Which of these 10 crystals of space group Cm reaches a formation energy of −0.3643 eV/atom (within 0.0400 eV/atom)? We check one candidate after another with PBE+D3(BJ) calculations in GPAW.

The table below gives the mean atomic mass of each candidate, which is known beforehand.

```
candidate     mean atomic mass (u)
NbBr2Cl2                     64.72
Hf2TiSnS8                    65.00
NbW3S8                       75.08
Pt4TeSe7                    121.73
InBiSb4Te9                  130.62
PdPt3Te4                    150.26
Al2In4Se3S3                  70.53
HfSn2Se2S4                   78.01
BiSb3Te3Se2S                114.71
Pt3Se5S                     112.46
```

In earlier results for crystals of space group Cm, the crystals with a higher formation energy were mostly the ones with a higher mean atomic mass, so we use the mean atomic mass to guide the search. Our first calculation is for Al2In4Se3S3. The result is −0.5953 eV/atom. Since that falls short, we go for a higher mean atomic mass. HfSn2Se2S4, with a mean atomic mass of 78.01 u, gives −0.8193 eV/atom. For HfSn2Se2S4, the value went the wrong way despite the rule of thumb. Clearly the mean atomic mass does not tell the whole story, but we keep going. To bring the value up, we choose a crystal with a higher mean atomic mass, namely Pt3Se5S (112.46 u). The result is −0.3808 eV/atom. This is close enough to the target of −0.3643 eV/atom, so the search ends with this crystal after three runs.